Goal: among 13 films with (010) faces, find one with an ionisation energy of 6.367 eV within 0.080 eV. The ionisation energy is computed with PBE in VASP for one candidate after another. Before these calculations, all structures had been relaxed with r2SCAN.

The candidates and their band gaps, taken from earlier calculations, are listed below.

| candidate | crystal structure | film | band gap (eV) |
|---|---|---|---|
| AlGaAsP(010) | Cm | 11.8 Å | 1.1 |
| Li3Al2GaO6(010) | C2/m | 4.3 Å | 2.5 |
| AlGa3As2P2(010) | Cm | 9.8 Å | 0.9 |
| Al2GaAs3(010) | Imm2 | 12.1 Å | 1.1 |
| Ta2O5(010) | Pmmn | 13.0 Å | 1.1 |
| Si5Sn(010) | Imm2 | 5.9 Å, H-capped | 1.1 |
| ScAlIn2N4(010) | Cm | 8.5 Å | 1.2 |
| Nb2O5(010) | Pmmn | 19.3 Å | 1.2 |
| Ga3In3Sb2As4(010) | Cm | 19.2 Å | 0.3 |
| NaNO2(010) | Imm2 | 13.6 Å | 1.9 |
| Sc4AlGaN6(010) | C2/m | 9.2 Å | 1.1 |
| Y2Si2O7(010) | P2_1/c | 10.8 Å | 4.2 |
| Tl3AsSe2S(010) | Cm | 14.4 Å | 1.1 |

Among films with (010) faces, a larger band gap has mostly gone with a higher ionisation energy in earlier results, so I chose the next candidate on that basis.

I began with Si5Sn(010). Its ionisation energy comes out as 4.346 eV.

That is too low, so the next candidate should have a larger band gap. I chose Y2Si2O7(010), whose band gap is 4.2 eV. It gives 6.372 eV.

That is within tolerance of the target, so this is the crystal the search was for.